The task is to find, among 12 crystals that contain scandium, a crystal with an elastic constant C44 of 41.3 GPa within 4.0 GPa. We use PET-OMat-S in UPET and treat the candidates one by one. The starting point is the volume per atom of each candidate, which earlier calculations supply as follows.

| candidate | volume per atom (Å³) |
|---|---|
| ScAl2InN4 (R-3m) | 10.34 |
| Y3Sc2AlN6 (P3m1) | 12.59 |
| Sc3HfCu8 (R3m) | 15.02 |
| KLi6Sc (R-3m) | 27.67 |
| ScInN2 (P4/nmm) | 12.30 |
| LiScTa (P6_3/mmc) | 18.54 |
| Sc2ZnPb (P4/mmm) | 21.69 |
| ScMn6Si3Sn3 (P-6m2) | 15.24 |
| LaScO3 (P3m1) | 14.18 |
| LaSc2FeO6 (R3) | 12.70 |
| KScTeS (R3m) | 27.81 |
| ScAgS2 (P3m1) | 21.14 |

The choice of the next candidate follows a trend seen in earlier results for crystals that contain scandium: a larger volume per atom mostly comes with a lower elastic constant C44.

1. For ScInN2, our first candidate, the calculation yields 123.7 GPa.
2. We are above the target and move to Sc2ZnPb, whose volume per atom of 21.69 Å³ is larger. This gives 37.7 GPa.

Sc2ZnPb reaches 41.3 GPa within the tolerance, at 37.7 GPa. This ends the search.